Target: a change in volume per atom of 0.27 % within 0.02 %, among 9 iridium-doped crystals. Each candidate is calculated in turn with PET-OMAD-S in UPET 0.3.1.

Earlier calculations give the following values of distance to the site's neighbours for the candidates:

```
candidate  crystal structure                                                                defect  mean distance to neighbours (Å)
Al2NiAgRu               I4mm                                            Ir-doped, cell of 25 atoms                            2.660
In2Pt           antifluorite                                            Ir-doped, cell of 24 atoms                            2.735
ZrPtSi2               Pmn2_1                                            Ir-doped, cell of 32 atoms                            2.532
Co3RhSi4                  R3  Ir-doped, +1.6% biaxial strain in the (0001) plane, cell of 32 atoms                            2.615
Ag                       fcc                                            Ir-doped, cell of 27 atoms                            2.839
AlRh               CsCl type                                            Ir-doped, cell of 32 atoms                            2.578
Ga4CuRu                 Pmmm                                            Ir-doped, cell of 24 atoms                            2.574
Pt                       fcc                                            Ir-doped, cell of 27 atoms                            2.753
NiSi3P4                I-42m                                            Ir-doped, cell of 32 atoms                            2.238
```

Earlier results for iridium-doped crystals show that a larger distance to the site's neighbours mostly goes with a smaller change in volume per atom. This guides the choice among the candidates.

For Ir-doped In2Pt, the first candidate, the change in volume per atom is −0.20 %.

To bring the value up, Ir-doped ZrPtSi2 with a smaller distance to the site's neighbours (2.532 Å) is calculated next: −0.19 %.

The result is too low, so Ir-doped NiSi3P4 follows, with a smaller distance to the site's neighbours of 2.238 Å. It yields 1.14 %.

Distance to the site's neighbours of the wanted crystal, as inferred from the results and the search rule: between 2.238 Å and 2.532 Å. No untried candidate lies in this range, so the search stops here. The closest value, −0.19 %, belongs to Ir-doped ZrPtSi2.